The question here is which shear strain between [010] and [001] gives HfMoSi (Pnma) a mean nearest-neighbour distance of 2.563 Å, within 0.002 Å. It is answered by a series of PET-MAD-S 1.6 calculations in UPET. Calculations are available only at the settings 0, +2.25, +4.5 and +6.75 %.

Starting at 0 %, the calculation produces 2.578 Å. First run: extreme setting, value too high. Only the settings on one side remain, so +2.25 % comes next. Result: 2.563 Å. The result falls within the tolerance, which ends the search after two runs.